### Screening crystals of four elements for a given band gap

Among 13 crystals of four elements, we look for a band gap of 0.417 eV within 0.100 eV, calculating one candidate after another with optB88-vdW in VASP. The crystal structures had been relaxed with HSE06 before these calculations.

The following table gives the known mean atomic mass for all candidates.

| candidate | structure | mean atomic mass (u) |
|---|---|---|
| ScAlIn2O6 | C2/m | 39.76 |
| Al3Si5N9O | Pbcm | 20.19 |
| Lu3Si5N9O | Pbcm | 44.86 |
| Mg2GaAgSe4 | I-42m | 67.76 |
| CaAl4As4Se | R3m | 52.67 |
| La2ScAlO6 | C2/m | 44.58 |
| Al4CoAs4Se | R3m | 54.55 |
| MgAl4As4Se | R3m | 51.09 |
| CdCu2SiTe4 | I-42m | 97.25 |
| ScAlGa2O6 | C2/m | 30.74 |
| Ca2GaAgSe4 | I-42m | 71.70 |
| Lu2ScAlO6 | C2/m | 51.79 |
| Y3Si5N9O | Pbcm | 30.51 |

Candidates are chosen using a trend seen in earlier results for crystals of four elements. Those with a higher mean atomic mass mostly show a smaller band gap.

1. We begin with La2ScAlO6, which gives 4.108 eV.
2. Since the value is above the target, we turn to CdCu2SiTe4, with a higher mean atomic mass of 97.25 u. It returns 0.353 eV.

That meets the target of 0.417 eV within the tolerance. The search ends here, after two runs.